Screening crystals that contain oxygen by bulk modulus: a guide for beginners

This search asks which of 10 crystals that contain oxygen reaches a bulk modulus of 183 GPa, with a tolerance of 6 GPa. The calculations use SevenNet-l3i5 in SevenNet and treat the candidates one by one. The table below lists the volume per atom of all candidates, taken from calculations done earlier.

```
candidate          volume per atom (Å³)
Mg2ScGa3O8 (R-3m)                  11.2
Sr2Fe2O5 (P4/mmm)                  13.3
HfZnIn2O6 (P-6m2)                  13.2
TiO2 (Fd-3m)                       24.8
Si3SnO8 (P2)                        8.9
La2FeSiO6 (P-1)                    11.6
Sr2HfSnO6 (P4/m)                   13.9
HfTa3O8 (Immm)                     12.2
Cu5Au3O4 (C2)                      14.5
NbGaO4 (P2/c)                      11.1
```

A helpful pattern comes from earlier results for crystals that contain oxygen: when the volume per atom is larger, the bulk modulus is mostly lower. We use this to decide where to look.

A first calculation for HfZnIn2O6 gives 146 GPa. To bring the value up toward the target, we pick a crystal with a smaller volume per atom, namely NbGaO4 with 11.1 Å³. It yields 185 GPa. With this result we have found the crystal we were after, and no further calculations are needed. In total, the search for 183 GPa took two runs.